**Which of the crystals of space group Cmmm that contain oxygen reaches a target band gap**

Among 14 crystals of space group Cmmm that contain oxygen, we look for a band gap of 3.048 eV within 0.100 eV, computing each candidate with r2SCAN in VASP. The following table gives the formation energy of the candidates, as obtained in earlier calculations.

| candidate | formation energy (eV/atom) |
|---|---|
| VInO4 | −2.13 |
| ZnHgO2 | −0.91 |
| ZrHf2TiO8 | −3.70 |
| Bi4TeSO4 | −1.00 |
| CrIn2TeO8 | −1.67 |
| HfSiO4 | −3.22 |
| Zr2SnPb3O9 | −2.35 |
| AlWO4 | −2.69 |
| TaAlO4 | −3.19 |
| VAlO4 | −2.81 |
| Hf3SnO8 | −3.28 |
| RuWO4 | −1.70 |
| HfTi2MoO8 | −3.13 |
| VGaO4 | −2.28 |

Among crystals of space group Cmmm that contain oxygen, a higher formation energy has mostly gone together with a smaller band gap in earlier results, and the search makes use of this.

We begin with Bi4TeSO4 and find 0.602 eV. To raise the result, we pick AlWO4, whose formation energy is lower at −2.69 eV/atom. The calculation gives 0.000 eV. With AlWO4 we move away from the target despite its formation energy. We keep searching. Since the result is too low, we go to a lower formation energy: ZrHf2TiO8, at −3.70 eV/atom, gives 2.998 eV. This crystal is the one the search looks for, and the search ends after three runs.